Which of 11 crystals of space group P-3m1 has an effective electron mass of 0.576 mₑ within 0.010 mₑ? Candidates calculated in turn with GLLB-SC using GPAW. Before the runs, all structures had been relaxed with PBEsol. Minimum direct gap for each candidate, from earlier calculations:

| candidate | minimum direct gap (eV) |
|---|---|
| BaCa2Sb2 | 2.77 |
| CaMg2Bi2 | 1.44 |
| BaZn2F6 | 7.55 |
| Sc2GaN3 | 3.43 |
| AlGa2InO6 | 4.40 |
| Al2GaN3 | 5.78 |
| BaCa2F6 | 12.64 |
| Na2PdC2 | 2.32 |
| Ca2NF | 4.21 |
| MgAl2C2 | 4.39 |
| K3NaS2O8 | 10.09 |

Previous results for crystals of space group P-3m1: larger minimum direct gap, mostly larger effective electron mass. Used to order the candidates.

Began with CaMg2Bi2, which gives 0.071 mₑ. This is too low, so the next candidate has a larger minimum direct gap: K3NaS2O8, with 10.09 eV. It gives 0.568 mₑ. This is the crystal sought. Search closed.